At which share of Si replaced by Ge does Ca3SiO (Imma) reach a lattice parameter a of 6.6005 Å, within 0.0009 Å? We answer that by running PBEsol calculations in VASP 6.6.1. Keep in mind that the choices are 0, 25, 50, 75 and 100 %. We can't do a run at any other setting.

The first run, at 0 %, gives 6.5884 Å.

Too low on the first try, and that was at the end of the range, so there is nothing further in that direction. We go to 50 %, which comes out at 6.5976 Å.

A straight line through the last two runs hits the target at about 66 %. The nearest setting we can use is 75 %, which gives 6.6021 Å.

At this point there's nothing left to try: 50 % and 75 % are neighbours, 6.6005 Å lies between their results, and both are outside the tolerance. The nearer one is 75 %, giving 6.6021 Å. A linear estimate places the target at about 66 %.

All the runs we just went through are collected below, in the order they were made.

```json
[
  {"share replaced (%)": 0, "a (Å)": 6.5884},
  {"share replaced (%)": 50, "a (Å)": 6.5976},
  {"share replaced (%)": 75, "a (Å)": 6.6021}
]
```